For NaMoO3 (R-3c), we search for the biaxial strain in the (0001) plane that gives a mean nearest-neighbour distance of 2.0750 Å within 0.0010 Å. The calculations use PET-OMat-S in UPET. Calculations are possible at -0.5, 0, +0.5 and +1 % and at no intermediate or further settings.

The first run, at 0 %, gives 2.0623 Å.

The value so far is too low. Since stretching a crystal usually moves its atoms apart, the next run moves to +0.5 %, which gives 2.0686 Å.

A straight line through the last two runs reaches the target at about +1.01 %. The nearest available setting is +1 %, and it gives 2.0749 Å.

The value falls within the tolerance, and the search concludes here.